The task is to find, among 10 crystals of space group R3m, one with an elastic constant C11 of 144 GPa within 9 GPa. Candidates are calculated one by one with MACE-MPA-0 in MACE.

The following table lists the volume per atom for every candidate, taken from earlier calculations.

| candidate | volume per atom (Å³) |
|---|---|
| AlB3P2N2 | 9.869 |
| TaAlWC | 14.246 |
| Cu2SiGeAs2S2 | 20.051 |
| MgAlGaSe4 | 24.591 |
| Zn4Te2SeS | 25.934 |
| AlGaPN | 15.892 |
| Ti5AlRuC3 | 12.684 |
| YVNi2Sn2 | 19.482 |
| Al7GaCu4 | 16.186 |
| NbSiC2 | 12.740 |

For crystals of space group R3m, earlier results link a larger volume per atom to a lower elastic constant C11 in most cases. The choice of the next candidate follows this trend.

The calculation for Al7GaCu4 comes first and yields 163 GPa. Too high, so the search moves to a larger volume per atom. The choice is YVNi2Sn2, with 19.482 Å³, which gives 144 GPa. This crystal meets the target of 144 GPa within the tolerance and is the one that was looked for.